Goal: find the strain along [110] under uniaxial stress that gives SrHfO3 (cubic perovskite) a transverse strain of -0.419 %, to within 0.040 %. Each run is a PBE calculation in VASP. We can only run the calculations at -1.6, -0.8, +0.8 and +1.6 %.

First run: -0.8 %, giving 0.215 %. Because a crystal that is stretched in one direction usually shrinks across it, a result that is too high calls for a move toward +1.6 %. That run gives -0.412 %. This is within the tolerance, so the search ends.